## BaZr2PbO6 (Pmm2): volume per atom against biaxial strain in the (010) plane

For BaZr2PbO6 (Pmm2), the biaxial strain in the (010) plane is adjusted until the calculated volume per atom lies within 0.06 Å³ of 15.41 Å³. All runs use PBE in VASP. Runs can be performed at -3, -1.5, 0, +1.5 and +3 %, and at no other setting.

A first calculation at 0 % returns 15.12 Å³. The setting +3 % is chosen next, since the value so far is too low and stretching a crystal usually gives it more volume. The calculation at +3 % gives 15.75 Å³. A straight line through the two most recent runs puts the target at roughly +1.4 %. The next run uses +1.5 %, the closest possible setting, and yields 15.44 Å³. With this result the target of 15.41 Å³ is reached within the tolerance, and the search stops.